Among 14 crystals of space group P4/mmm that contain hydrogen, a crystal with a lattice parameter a of 3.80 Å, to within 0.05 Å, was sought. Candidates were calculated one after another with PET-OMAD-S, using UPET 0.3.1. Values of the mean atomic mass, already known for every candidate, are given in the table below.

\begin{tabular}{lr}
\hline
candidate & mean atomic mass (u) \\
\hline
CdPbH4 & 53.94 \\
Cd2AsH & 75.19 \\
CsRbH2 & 55.10 \\
ZnCuH2 & 32.74 \\
MgNiH2 & 21.25 \\
Ca2AsH & 39.02 \\
SiH2S & 15.54 \\
RbNaH2 & 27.62 \\
RbKH2 & 31.65 \\
Mg2AsH & 31.13 \\
RbLiH2 & 23.61 \\
Zn2AsH & 51.67 \\
SiTeH2 & 39.43 \\
Sr2AsH & 62.79 \\
\hline
\end{tabular}

In earlier results for crystals of space group P4/mmm that contain hydrogen, crystals whose mean atomic mass was higher mostly also had a larger lattice parameter a. Candidates were chosen with this in mind. Starting with RbKH2, the calculation gave 4.09 Å. Being too high, the result led to the choice of MgNiH2, a crystal with a lower mean atomic mass of 21.25 u, which yielded 3.25 Å. A straight line through the last two results put the target at a mean atomic mass of about 28.06 u. Of the candidates left, RbNaH2 came nearest, at 27.62 u, and it gave 3.89 Å. A linear estimate based on the last two results gave a mean atomic mass of about 26.72 u. The candidate RbLiH2, with 23.61 u, was closest and resulted in 3.77 Å. The value agreed with the target of 3.80 Å, so this crystal was taken as the one sought.